**Search over strain along [100] under uniaxial stress for a target volume per atom in NbCrS2O10 (P4)**

Calculations with PBEsol in VASP were used to establish at which strain along [100] under uniaxial stress the volume per atom of NbCrS2O10 (P4) comes to 11.59 Å³, with a tolerance of 0.01 Å³. Only the settings 0, +1, +2 and +3 % can be used for the runs.

An initial calculation at 0 % resulted in 11.32 Å³. As the result is too low and stretching a crystal usually gives it more volume, the search was moved accordingly. With +2 %, 11.52 Å³ was obtained. Joining the last two results by a straight line puts the target at roughly +2.7 %. At +3 %, the nearest available setting, the result was 11.59 Å³. This is within the tolerance of the target, and the search was ended after three runs.